Locating the share of As replaced by P at which AlGaIn2As4 (P-42m) attains a required band gap

This section describes a search for the share of As replaced by P at which the calculated band gap of AlGaIn2As4 (P-42m) equals 0.772 eV within 0.060 eV. All runs used LDA as implemented in CP2K 2026.2. Runs are available at 0, 25, 50, 75 and 100 % and at no other settings.

The first run, at 75 %, gives 0.920 eV. This is too high, and since a single run does not indicate which direction to take, a second run was performed at 50 %. It gives 0.639 eV. Although the target of 0.772 eV is bracketed by the results for the adjacent settings 50 % and 75 %, both lie outside the tolerance. Of the two, 50 % gives the closer value, 0.639 eV. Linear interpolation suggests that the target would be reached at roughly 62 %.